Here the search runs over 11 crystals that contain cadmium. The aim is a formation energy of −2.19 eV/atom, within 0.09 eV/atom, and each candidate is calculated separately with PBEsol in the unnamed code. The table below lists the mean nearest-neighbour distance of each candidate, as known from earlier calculations.

```
candidate           mean nearest-neighbour distance (Å)
K2ZnCdBi2 (P-6m2)                                3.1065
Cr2CdSe4 (spinel)                                2.5269
CaMgCdO3 (C2/m)                                  2.1282
Ce2CdSnO6 (R3)                                   2.2519
CdAuSb (P4/nmm)                                  2.8196
Cd2TeSe (P3m1)                                   2.6795
Cd6SeS5 (Cm)                                     2.5287
ZnCd4Te3Se2 (R3m)                                2.6447
La2CdCu (P4/mmm)                                 3.1620
MgHf2CdFe4Re4 (P1)                               2.6100
CdAsP (I2_12_12_1)                               2.4166
```

Earlier results for crystals that contain cadmium show that those with a larger mean nearest-neighbour distance mostly have a higher formation energy. This guides the choice of the next candidate.

First we calculate CdAsP, which gives −0.06 eV/atom. To bring the value down, we move to a smaller mean nearest-neighbour distance and take CaMgCdO3, at 2.1282 Å. The calculation gives −2.18 eV/atom. This crystal is therefore the one we were looking for.